The workflow varies the strain along [100] under uniaxial stress for CdHgS2 (Cm). It stops when the calculated transverse strain is within 0.04 % of 0.38 %. All runs use r2SCAN in VASP. Calculations are restricted to the settings -1, -0.5, +0.5 and +1 %.

At +0.5 %, the first run gives -0.19 %. The current value is too low. It is known that a crystal that is stretched in one direction usually shrinks across it. The search therefore moves to -1 %, which gives 0.37 %. The result is close enough to the target. The search finishes after two runs.